The question here is which of 14 crystals that contain indium has a longitudinal speed of sound of 7.907 km/s, within 0.200 km/s. The longitudinal speed of sound is calculated for one candidate at a time with PET-MAD-S 1.6+D3(BJ) in UPET.

Listed in the following table is the mean nearest-neighbour distance of each candidate, as obtained in earlier calculations.

| candidate | structure | mean nearest-neighbour distance (Å) |
|---|---|---|
| Sc4AlIn3N8 | Cm | 2.196 |
| AlGaIn6Sb6P2 | Imm2 | 2.602 |
| Al2Ga2InAs5 | Cm | 2.457 |
| InAlSb2 | P-4m2 | 2.706 |
| In4SbP3 | Amm2 | 2.577 |
| Ga6In6Sb9As2P | P1 | 2.573 |
| Ga2In2SbAsP2 | Pm | 2.451 |
| Sc3Al2InN6 | Cm | 2.095 |
| NbInF8 | Amm2 | 1.973 |
| In4SbAs3 | P-43m | 2.662 |
| GaInSb2 | P3m1 | 2.690 |
| In3SbAsP | Imm2 | 2.633 |
| Ga2InSb3 | P3m1 | 2.680 |
| Ga2In2Sb2AsP | P1 | 2.500 |

For crystals that contain indium, earlier results indicate that a larger mean nearest-neighbour distance usually comes with a lower longitudinal speed of sound. The search uses this as a guide.

For Sc3Al2InN6, the first candidate, the longitudinal speed of sound comes out as 8.325 km/s. With the value too high, Sc4AlIn3N8 follows, having a larger mean nearest-neighbour distance of 2.196 Å. It gives 8.019 km/s. This crystal is therefore the one that was sought.